Which of 13 crystals of space group I-42m has a minimum direct gap of 2.131 eV, within 0.090 eV? To answer this, PBE calculations are run in VASP on one candidate after another. Earlier calculations provide the volume per atom of each candidate, and the table below summarises them.

```json
[
  {"candidate": "Rb3NbO8", "volume per atom (Å³)": 17.76},
  {"candidate": "RbZr2InO6", "volume per atom (Å³)": 13.74},
  {"candidate": "ZrHf2TiO8", "volume per atom (Å³)": 11.15},
  {"candidate": "LiZn2InSe4", "volume per atom (Å³)": 25.13},
  {"candidate": "LuYIn2O6", "volume per atom (Å³)": 13.46},
  {"candidate": "La2CrO6", "volume per atom (Å³)": 16.02},
  {"candidate": "Zr2HfTiSe8", "volume per atom (Å³)": 23.96},
  {"candidate": "NaScTi2O6", "volume per atom (Å³)": 10.89},
  {"candidate": "ScTi2AgO6", "volume per atom (Å³)": 11.06},
  {"candidate": "Zn2AlCuSe4", "volume per atom (Å³)": 22.96},
  {"candidate": "LiLaSn2O6", "volume per atom (Å³)": 13.07},
  {"candidate": "LaSc2BiO6", "volume per atom (Å³)": 13.40},
  {"candidate": "ZrAl2PbO6", "volume per atom (Å³)": 10.65}
]
```

Earlier results suggest a useful rule for crystals of space group I-42m: where the volume per atom is larger, the minimum direct gap is mostly smaller. The search followed this rule in choosing candidates. The search begins with LiLaSn2O6, for which the calculation gives 1.902 eV. As this is below the target, the next candidate is ScTi2AgO6, whose volume per atom of 11.06 Å³ is smaller. Its calculation yields 1.756 eV. For ScTi2AgO6, the value moved away from the target rather than towards it. The volume per atom therefore does not determine the outcome on its own, and the search goes on. With the result too low, ZrAl2PbO6 is chosen next for its smaller volume per atom of 10.65 Å³. It gives 2.909 eV. Since the result lies above the target, the next candidate should have a larger volume per atom. This is NaScTi2O6, with 10.89 Å³, and its calculation gives 2.084 eV. With this result the search is complete: this crystal is the one that was looked for, and it took four runs to find it.